# Dependence of the mean nearest-neighbour distance of AlGaCu2O4 (Pnnm) on biaxial strain in the (001) plane, with a search for a set value

The aim is to find the biaxial strain in the (001) plane that brings the mean nearest-neighbour distance of AlGaCu2O4 (Pnnm) to 1.85 Å within 0.01 Å, using PBEsol calculations performed in VASP 6.6.1. The available runs are restricted to the settings -4.5, -3, -1.5 and 0 %.

Starting at 0 %, the calculation returns 1.87 Å.

The last value was too high. Because stretching a crystal usually moves its atoms apart, the search continued at -1.5 %, where the value is 1.85 Å. The value is within the tolerance of the target, so the search stops here, after two runs in total.